# Which shear strain between [001] and [010] yields the wanted mean nearest-neighbour distance for Fe2Ni2PdPt (P2/m)

Task: find the shear strain between [001] and [010] at which the mean nearest-neighbour distance of Fe2Ni2PdPt (P2/m) reaches 2.517 Å, within 0.001 Å. Calculations with PBE in VASP answer this. The available settings are 0, +0.75, +1.5 and +2.25 %, and nothing in between can be run.

Run one: 0 %, giving 2.529 Å. Already at an end of the range, the first run gave a value that is too high. That leaves settings on one side only. Next is +1.5 %, which gives 2.517 Å. Close enough to 2.517 Å. The search stops after two runs.